Selecting among crystals that contain arsenic by density

Among 11 crystals that contain arsenic, we want the one whose density lies within 0.2 g/cm³ of 5.3 g/cm³. We calculate the density for one candidate at a time with PBE, using VASP 6.6.1. The table below gives the known mean atomic mass of each candidate.

| candidate | mean atomic mass (u) |
|---|---|
| Al4As2PN (Cm) | 37.84 |
| LuRh2As2 (P4/nmm) | 106.13 |
| Li2BiAsO6 (R3) | 39.38 |
| Hg4As2S (P4/mmm) | 140.61 |
| Ga5Sb2As2P (Cm) | 77.30 |
| Ga3In4As7 (R3m) | 85.21 |
| GaIn4As4P (I4mm) | 85.97 |
| Al3Ga2As3P2 (R3m) | 50.71 |
| LaRu2As2 (I4/mmm) | 98.18 |
| Ga3InAsP3 (Cm) | 61.48 |
| CsKFe4As4 (Cmmm) | 69.51 |

For crystals that contain arsenic, previous results indicate that the density mostly rises with the mean atomic mass: a higher mean atomic mass tends to mean a higher density. The choice of candidate follows this trend. Run 1: LaRu2As2, giving 8.5 g/cm³. Too high. We move to a crystal with a lower mean atomic mass, namely Al3Ga2As3P2 (50.71 u), which gives 3.7 g/cm³. A straight line through the last two results suggests a mean atomic mass near 66.53 u. CsKFe4As4, at 69.51 u, is the nearest remaining candidate and yields 5.4 g/cm³. That meets the requirement, and this crystal is the one the search was after. The search took three runs.